Here we search among 16 single layers for one with an electron affinity of 6.272 eV, within 0.200 eV. Each candidate is calculated in turn with HSE03 in VASP 6.6.1. The geometries were not relaxed in this step, but earlier with PBE.

Before starting, we gather the band gaps of the candidates from earlier calculations, as shown in the table below.

```
candidate   band gap (eV)
CaMgH4O4             4.63
SnSe2                1.26
CaZnH4O4             4.13
CrCoS2Br2            1.20
Mo2SeS3              1.92
CdSnCl4              3.72
Sn2SeS               1.48
ZrSnS4               0.90
Ga7InSe5S3           2.44
CrSBr                1.56
MoS3                 1.80
HgSnCl4              2.61
Zn2CdHgCl8           3.75
In2TeSe              1.89
ZrHfTiS6             1.46
HfSn3SeS7            1.28
```

For single layers, earlier results suggest that the electron affinity is mostly smaller where the band gap is larger. We let this guide the search.

Starting with Mo2SeS3, we get 4.121 eV. Too low, so we move to a smaller band gap and try CrCoS2Br2 (1.20 eV). Its result is 5.427 eV. The result is below the target, so we pick a crystal with a smaller band gap. ZrSnS4, at 0.90 eV, gives 6.222 eV. The value agrees with the target within the tolerance, and the search is complete after three runs.